## Which biaxial strain in the (10-10) plane brings AlGa2N3 (P6_3mc) to the target minimum direct gap?

Here we search for the biaxial strain in the (10-10) plane at which the minimum direct gap of AlGa2N3 (P6_3mc) equals 3.882 eV to within 0.020 eV, using HSE06@PBE in GPAW. For the structures, we relied on a prior relaxation with PBEsol. Calculations are only available at the following settings: -3, -2, -1 and 0 %.

At -1 %, the first run gives 3.933 eV. This is above the target, and one point is not enough to show which way to move. A second run at 0 % gives 3.842 eV. Between -1 % and 0 % the result crosses the target of 3.882 eV, but there is no setting between them to try, and neither result is within the tolerance. The best we have is 0 %, at 3.842 eV. A linear estimate puts the crossing near -0.4 %.